Search over biaxial strain in the (110) plane for a target band gap in MgO (rock salt)

Calculations with PBE0@PBE in GPAW determine at which biaxial strain in the (110) plane the band gap of MgO (rock salt) comes to 7.323 eV within 0.030 eV. The geometries stem from an earlier relaxation at the PBEsol level. The available settings are limited to -1, 0, +1 and +2 %.

A first run at 0 % gives a value of 7.199 eV.

The result lies below the target, so we probe −1 % to see which way the value moves. This run gives 7.309 eV. The search therefore ends after two runs, since the result falls within the tolerance.